## Tuning the volume per atom of ZnS (P6_3mc) by share of Zn replaced by Cd

At which share of Zn replaced by Cd does the volume per atom of ZnS (P6_3mc) reach 26.36 Å³, within 0.30 Å³? MACE-MPA-0 calculations in MACE 0.3.16 answer this. Calculations are available only at 0, 37.5, 62.5, 87.5 and 100 %.

Starting at 37.5 %, the run gives 22.32 Å³. The value lies below the target, and a probe at 62.5 % follows to find the direction. It returns 23.83 Å³. Since the last step fell short in the right direction, the search moves on to 100 %. The result is 26.31 Å³. The result lies within the tolerance, and the search stops here.